## Volume per atom of SiC (wurtzite) as a function of biaxial strain in the (0001) plane

Which biaxial strain in the (0001) plane brings the volume per atom of SiC (wurtzite) to 10.073 Å³? We accept results within 0.030 Å³. Each run is done with VASP 6.6.1 at the PBEsol level. Runs are only possible at -1.5, -0.75, 0, +0.75 and +1.5 %.

The first run, at +1.5 %, gives 10.638 Å³. The search stands at a value that is too high. It is known that stretching a crystal usually gives it more volume. Following that, the next setting is +0.75 %. It gives 10.497 Å³. Drawing a straight line through the last two results gives about −1.51 %. The next run is at −1.5 %, the nearest option. The result is 10.081 Å³. This matches 10.073 Å³ within the tolerance. No further runs are needed.